Which value of the number of layers gives MgCl2 (CdI2 type) the wanted electron affinity

Using r2SCAN+D3(BJ) in VASP, we searched for the number of layers at which MgCl2 (CdI2 type) has an electron affinity of 1.857 eV, within 0.010 eV. All structures were first relaxed with PBE+D3(BJ). Only 1, 2, 3 and 4 layers are available as settings for the runs.

Starting at 3 layers, we obtain 1.827 eV. The value is too low, and one run does not show which way to go. A run at 4 layers gives 1.861 eV. This lies within the tolerance, which ends the search after two runs.